**Crystals that contain copper: which one has the wanted density**

Among 10 crystals that contain copper, one with a density of 5.771 g/cm³ is sought, within 0.100 g/cm³. The candidates are calculated one by one with PBE in SIESTA.

The table below gives the known mean atomic mass of every candidate.

| candidate | structure | mean atomic mass (u) |
|---|---|---|
| In2Ni4CuAg | Pm | 79.5 |
| NiCuIrMo | Pmmm | 102.6 |
| AlNiCu | half-Heusler | 49.7 |
| CoCu3 | Fm-3m | 62.4 |
| InCu7O4 | C2/m | 52.0 |
| CdCuO2 | P4/mmm | 52.0 |
| ZrCuSn2 | P4/nmm | 98.0 |
| Ba2CuS3 | P-6 | 72.4 |
| La2CuO4 | I4/mmm | 57.9 |
| Cu3Sn | Pmmn | 77.3 |

The choice of candidate relies on earlier results for crystals that contain copper. In those results, the density is mostly higher where the mean atomic mass is higher.

Candidate one is CdCuO2. Its calculated density is 7.200 g/cm³.

The value is too high. The next crystal, AlNiCu, has a lower mean atomic mass of 49.7 u. The result is 5.704 g/cm³.

This crystal is the one that was searched for.